Among 13 crystals of two elements, the aim was to find one with a mean nearest-neighbour distance of 2.716 Å, within 0.040 Å. Each candidate was calculated separately with RPBE in SIESTA 5.4.2.

For all candidates, the mean atomic mass was already available, as shown in the table.

\begin{tabular}{lrr}
\hline
candidate & structure & mean atomic mass (u) \\
\hline
NiO & R-3m & 37.35 \\
NbN & zinc blende & 53.46 \\
InAs & Pa-3 & 94.87 \\
SrSi2 & I4\_1/amd & 47.93 \\
Hf2Co & antifluorite & 138.64 \\
TiSi & rock salt & 37.98 \\
SiO2 & rutile & 20.03 \\
Co3Rh & Cmmm & 69.93 \\
BaC8 & Fddd & 25.94 \\
LaHg2 & P6/mmm & 180.03 \\
Pd2Si & I4/mmm & 80.31 \\
SiSn & C2/c & 73.40 \\
SnO2 & I-42d & 50.24 \\
\hline
\end{tabular}

Since earlier results for crystals of two elements mostly paired a higher mean atomic mass with a larger mean nearest-neighbour distance, this was used to decide which candidate to try.

The first calculation was for Pd2Si, and the result was 2.505 Å.

This was too low, so a crystal with a higher mean atomic mass was chosen next: InAs, whose mean atomic mass was 94.87 u. It gave 2.687 Å.

Since this was close enough to 2.716 Å, this crystal was the one looked for and the search ended after two runs.